Among 11 crystals that contain germanium, we look for one whose volume per atom is 22.9 Å³, to within 0.6 Å³. Each candidate is calculated in turn with r2SCAN, using VASP. The mean atomic mass is already known for all candidates. It is listed in the following table.

| candidate | structure | mean atomic mass (u) |
|---|---|---|
| V4Ge5Sn | I-4 | 68.56 |
| HfSi3Ge2C2 | Pm | 54.00 |
| Ge2Se3S | C2 | 69.04 |
| Si3Ge4Sn | Pm | 61.69 |
| Mg2Ge2Te3Se3 | Cm | 81.36 |
| GeSn5N8 | F-43m | 55.59 |
| SiGe11 | Cm | 68.92 |
| Ge3Pb | P-4m2 | 106.27 |
| Si4GeSnN8 | Pm | 29.70 |
| Hf4NiPt3Ge4 | R3m | 137.37 |
| GeO2 | P4_2/mnm | 34.88 |

Within crystals that contain germanium, earlier results show a higher mean atomic mass mostly paired with a larger volume per atom, and this is what guides the choice here.

The search starts with GeSn5N8. Its volume per atom is 12.7 Å³. Since the value is too low, the next candidate is Ge3Pb, with a higher mean atomic mass of 106.27 u. Its result is 27.1 Å³. A linear estimate from the last two results places the target near a mean atomic mass of 91.49 u. The closest candidate left is Mg2Ge2Te3Se3, with 81.36 u. It yields 27.7 Å³. Contrary to the rule of thumb, Mg2Ge2Te3Se3 lies further from the target. Evidently the mean atomic mass is not the whole story, and we continue. To bring the value down, we move to a lower mean atomic mass and take Si3Ge4Sn, at 61.69 u. The calculation gives 22.9 Å³. Its result lies within the tolerance of the target, so this is the crystal sought, found after four runs.